## The volume per atom of CuAuSn8 (C222) as a function of biaxial strain in the (100) plane

Calculations with PBE in VASP 6.6.1 were used to determine the biaxial strain in the (100) plane for which CuAuSn8 (C222) reaches a volume per atom of 25.1 Å³, within 0.1 Å³. The available runs are restricted to -3.6, -2.4, -1.2 and 0 %, and intermediate settings were not computed.

The search began at 0 %, where the value is 25.5 Å³. Given that stretching a crystal usually gives it more volume, a value that is too high points toward -1.2 %, and the run there gave 25.1 Å³. With this the target of 25.1 Å³ is met within the tolerance, and the search is complete.